Which biaxial strain in the (001) plane gives LaC2 (I4/mmm) a Fermi velocity of 7.57 ×10⁵ m/s, within 0.01 ×10⁵ m/s? Runs with r2SCAN in the unnamed code settle it. You can run the calculation at -1.2, 0, +1.2 and +2.4 %, but at no other setting.

The run at 0 % comes first and returns 7.46 ×10⁵ m/s. The value falls short of the target. To find the direction, a second run is made at +2.4 %. It gives 7.31 ×10⁵ m/s. From a straight line through the last two points, the target lies at about -1.8 %. At -1.2 %, the nearest available setting, the run gives 7.56 ×10⁵ m/s. The result is close enough to 7.57 ×10⁵ m/s, and the search ends here.